For GaGeBiS4 (I-4m2), the pressure is sought at which the mean nearest-neighbour distance equals 2.578 Å within 0.001 Å. The search uses PET-OMat-S as implemented in UPET. Calculations can be run only at the following settings: 0, 0.5, 1 and 1.5 GPa.

A first calculation at 1 GPa returns 2.582 Å. The value so far is too high. Since pressure usually brings the atoms closer together, the next setting lies on the side this indicates, and 1.5 GPa gives 2.578 Å. This falls within tolerance, so the search is complete after two runs.